# Finding the pressure that gives TaVMoSi6 (P2) the wanted density

At which pressure does the density of TaVMoSi6 (P2) reach 6.79 g/cm³, within 0.01 g/cm³? I ran CHGNet 0.3.0 calculations in the chgnet package to find out. The runs are limited to the following settings: 0, 1.5, 3 and 6 GPa.

At 0 GPa the result is 6.67 g/cm³. Pressure raises the density. Given that the value is too low, 1.5 GPa is the sensible next setting, and it gives 6.73 g/cm³. Drawing a straight line through the last two results puts the target near 3.0 GPa. I ran the nearest setting, 3 GPa, and got 6.79 g/cm³. Close enough to the target of 6.79 g/cm³. Done after three runs.

Here are all the runs described above, in the order they were made.

```
pressure (GPa)  density (g/cm³)
0                          6.67
1.5                        6.73
3                          6.79
```